Calculations with PBEsol in VASP are used to find out which pressure brings the lattice parameter c of MgSe (wurtzite) to 6.5650 Å, to within 0.0100 Å. Calculations can only be carried out at the following settings: 0, 1.5, 3, 4.5 and 6 GPa.

The search starts at 0 GPa, where the result is 6.7818 Å. Because pressure usually shortens the lattice parameters, and the value at this point is too high, it makes sense to move to 3 GPa. This run gave 6.6347 Å. A straight line through the last two runs reaches the target at about 4.4 GPa. The nearest setting available is 4.5 GPa, which gives 6.5657 Å. With this value inside the tolerance, the search is finished.